Calculations with PET-OMat-S in UPET 0.3.1 were used to find the biaxial strain in the (001) plane at which the in-plane stress of CeCuAgGe2 (I-4m2) came to −0.6 GPa, to within 0.1 GPa. Runs were available for -1, -0.5, +0.5 and +1 %, and only for these.

The run at −1 % came first and yielded −1.2 GPa. The result up to this point was too low, and more stretching needs more tensile stress. The search accordingly moved to +0.5 %, where the value was 0.6 GPa. Taking a straight line through the previous two runs, the target lay at about −0.50 %. −0.5 % was the nearest setting available and gave −0.6 GPa. This lay close enough to −0.6 GPa, and the search was ended after three runs.